We look for the pressure at which the Fermi velocity of SnGeSiC (Pmm2) reaches 8.870 ×10⁵ m/s within 0.050 ×10⁵ m/s, and answer this with PBEsol calculations in Quantum ESPRESSO 7.5. Only the settings 0, 5, 10 and 20 GPa are open to calculation.

The first run, at 0 GPa, gives 8.125 ×10⁵ m/s. A first result below the target at the outermost setting leaves only one direction open. The search therefore turns to 5 GPa and finds 8.586 ×10⁵ m/s. A straight line through the last two runs reaches the target at about 8.1 GPa. The nearest available setting is 10 GPa, and it gives 8.883 ×10⁵ m/s. The value falls within the tolerance, and the search concludes here.

The following table summarises all of these runs in the sequence in which they are carried out.

```
pressure (GPa)  mean Fermi velocity (×10⁵ m/s)
0                                        8.125
5                                        8.586
10                                       8.883
```